Finding the share of Mg replaced by Ca at which MgSe (wurtzite) reaches a target maximum zone-centre vibration frequency

Using the unnamed code with PBEsol, runs at several settings were made to find the share of Mg replaced by Ca at which the maximum zone-centre vibration frequency of MgSe (wurtzite) is 237.8 cm⁻¹, within 4.0 cm⁻¹. Only the settings 0, 25, 50, 75 and 100 % were available for the runs.

I started with a run at 25 %, which gives 299.3 cm⁻¹. The result is above the target, but with only one run it is not clear in which direction to change the setting, so I ran a second calculation at 50 %, giving 281.4 cm⁻¹.

The last step went in the right direction but not far enough, so the next run was made further on at 75 %, which gives 260.2 cm⁻¹. Because the last step was in the right direction but too small, 100 % was tried next, further along, and it gives 238.7 cm⁻¹. This meets the target of 237.8 cm⁻¹ within the tolerance, which brought the search to an end.